Here the biaxial strain in the (100) plane is varied until the density of Ge3Sb2Te3S3 (Cm) lies within 0.010 g/cm³ of 5.051 g/cm³. Every run uses SevenNet-l3i5 and the program SevenNet 0.13.0. We are restricted to the settings -1.5, -0.75, 0, +0.75 and +1.5 %, since runs are possible at these and at no others.

At 0 % the calculation gives 4.956 g/cm³. It is known that stretching a crystal usually lowers its density. With the present result too low, that points us towards -1.5 %, and the calculation there gives 5.055 g/cm³. This lies within the tolerance, so we are finished after two runs.